I wanted to find the strain along [001] under uniaxial stress at which the volume per atom of CuPt3 (Pmmm) reaches 14.753 Å³, within 0.008 Å³, using PBE calculations in VASP 6.6.1. The available settings are limited to -2.4, -1.2, 0, +1.2 and +2.4 %, and I have no runs at any other value.

The first run, at 0 %, gave 14.848 Å³.
So far the result is too high. It is known that stretching a crystal usually gives it more volume. On that basis I continued with -1.2 %, which gave 14.802 Å³.
From a straight line through the last two runs I expected the target near -2.5 %. The run at -2.4 %, the nearest setting, gave 14.748 Å³.
The result lies within the tolerance of the target, so no further runs are needed.